# Selecting among crystals of space group P-3m1 by mean nearest-neighbour distance

The candidates are 8 crystals of space group P-3m1, and the target is a mean nearest-neighbour distance of 1.90 Å, within 0.04 Å. Calculations with r2SCAN in the unnamed plane-wave code treat them one at a time.

The mean atomic mass of each candidate is already known and listed below.

```
candidate     mean atomic mass (u)
Cs2RbSn3I9                     123
Ba2SrCaNb2O9                    49
Ga3Ni2                          65
V2In4O7                         52
W2MoO9                          51
InAg2Au                        132
Zr2HfC3                         66
GaInCu2O4                       47
```

Within crystals of space group P-3m1, those with a higher mean atomic mass have mostly shown a larger mean nearest-neighbour distance in earlier results, and the selection follows this rule.

The first candidate is Zr2HfC3, with a mean nearest-neighbour distance of 2.34 Å.

With the result above the target, the search moves to a lower mean atomic mass and takes GaInCu2O4 (47 u), which gives 1.90 Å.

The search therefore ends here, with this crystal as the one sought.